# Screening of crystals of space group P4/mmm for density

Calculations with r2SCAN in VASP, made for one candidate at a time, are used to identify which of 11 crystals of space group P4/mmm has a density of 9.700 g/cm³, within 0.200 g/cm³.

The table below gives the mean atomic mass of each candidate, which is available in advance.

| candidate | mean atomic mass (u) |
|---|---|
| Ti3GeSnC3 | 46.4 |
| ScAl2BiO6 | 40.4 |
| Ba2LuTaO6 | 72.7 |
| ZnAgRe2 | 136.4 |
| HfTi2Pb3O9 | 69.3 |
| Al5CuW2 | 70.8 |
| ZrCrN2 | 42.8 |
| CaZnF4 | 30.2 |
| NaCdO2 | 41.8 |
| NbAg | 100.4 |
| CsMg4P3 | 40.4 |

Previous results show a trend within crystals of space group P4/mmm: a higher mean atomic mass mostly goes with a higher density. The search uses this to choose.

First in line is ZnAgRe2. Its calculated density is 15.080 g/cm³. Too high a result leads to Al5CuW2, a candidate with a lower mean atomic mass (70.8 u). The calculation gives 8.130 g/cm³. This is too low, so a crystal with a higher mean atomic mass comes next: Ba2LuTaO6, whose mean atomic mass is 72.7 u. It gives 8.112 g/cm³. For Ba2LuTaO6, the result departs from the target instead of approaching it, so the mean atomic mass alone does not decide the outcome. The search goes on. A higher mean atomic mass is needed after this low result, and NbAg, at 100.4 u, is calculated next, giving 9.645 g/cm³. With this value inside the tolerance, the search is complete after four runs.